We want to know at what thickness of a film with (0001) faces the work function of Au (hcp) comes to 5.47 eV, give or take 0.02 eV. To find out, we run LDA in GPAW. All structures used here were first relaxed with PBE. The available settings are 7.3, 12.2, 17.1 and 21.9 Å. Nothing in between can be computed.

At 17.1 Å, our first calculation gives 5.35 eV. We are below the target and do not yet know which way to go, so we also run at 7.3 Å. That gives 5.55 eV.

With the target between the results at 7.3 Å and 17.1 Å, the next setting is 12.2 Å, which gives 5.46 eV. That is close enough to 5.47 eV, and the search ends after three runs.